Crystals that contain nitrogen: a search on band gap

We look for a crystal among 11 crystals that contain nitrogen with a band gap of 1.149 eV. A deviation of up to 0.100 eV is accepted. Each candidate is calculated separately with GPAW 26.7.0 at the LDA level. The crystal structures were relaxed beforehand with r2SCAN.

We list the mean atomic mass of each candidate, which is already known.

| candidate | mean atomic mass (u) |
|---|---|
| Ga3InN4 (Cm) | 47.50 |
| GeSnN2 (I-42d) | 54.84 |
| Al4SbPN2 (Pm) | 36.08 |
| Ga2InAsN2 (Cm) | 59.53 |
| ZrBN2Cl (I-4m2) | 33.10 |
| Zr2HfMoN4 (C2/m) | 64.11 |
| B6P5N (Cm) | 19.48 |
| AlGa2B3N6 (Cm) | 23.57 |
| P3N5 (Imm2) | 20.37 |
| CrWMoN3 (P3m1) | 62.30 |
| RbTaN2 (R-3m) | 73.61 |

In earlier results for crystals that contain nitrogen, candidates whose mean atomic mass is higher mostly have a band gap that is smaller. We rely on this when choosing.

For Ga3InN4, the first candidate, we get 1.032 eV. The result is below the target. The next candidate should have a lower mean atomic mass. We take Al4SbPN2, whose mean atomic mass is 36.08 u, and get 0.000 eV. With Al4SbPN2, the value moved away from the target. This shows that the mean atomic mass is only a rough guide. Since the value is too low, we look for a lower mean atomic mass. B6P5N has 19.48 u. It gives 1.189 eV. This is the crystal the search was after. It took three runs to find it.